Determination of the biaxial strain in the (001) plane that yields a target density in ZnCdSnO4 (Pmma)

Using VASP at the PBE level, we search for the biaxial strain in the (001) plane at which the density of ZnCdSnO4 (Pmma) equals 6.408 g/cm³ within 0.009 g/cm³. In the present work, only the settings -1.6, -0.8, 0, +0.8 and +1.6 % were accessible to calculation.

An initial calculation at 0 % yields 6.368 g/cm³. The current value is too low. As stretching a crystal usually lowers its density, the appropriate next setting is -1.6 %, for which the calculation returned 6.455 g/cm³.

A linear estimate based on the last two runs places the target near -0.74 %. The closest available setting is -0.8 %, which yields 6.411 g/cm³. The value thus meets the target of 6.408 g/cm³ within the stated tolerance, and the search ends here after three runs.